PBEsol calculations in VASP 6.6.1 are used to find the pressure at which TiO2 (I4_1/amd) has a Young's modulus of 164 GPa, to within 1 GPa. Calculations can be done at 0, 2.5, 5 and 7.5 GPa only.

First run at 0 GPa: 156 GPa. First run at an extreme setting: the value is too low. All remaining settings lie on one side of it. Next is 5 GPa, with a result of 161 GPa.

From a linear estimate, the target lies at about 8.0 GPa. Running the nearest setting, 7.5 GPa: 164 GPa. This meets the target within the tolerance, and no further runs are needed.